Determination of the pressure that yields a prescribed mean nearest-neighbour distance in Al3Ga3As2N4 (Amm2)

The pressure at which the mean nearest-neighbour distance of Al3Ga3As2N4 (Amm2) reaches 1.95 Å, within 0.01 Å, is sought here by calculations with PBEsol in VASP 6.6.1. The settings considered here are restricted to 0, 5, 10 and 20 GPa.

The search is begun at 0 GPa, where 2.02 Å is found. It is known that pressure usually brings the atoms closer together. With the current value too high, the calculation was therefore repeated at 5 GPa, which yielded 2.00 Å. From a straight line through the two most recent results, the target is expected at about 17.5 GPa. The run is made at 20 GPa, the nearest available setting, and gives 1.95 Å. This lies within the tolerance, and the search was concluded after three runs.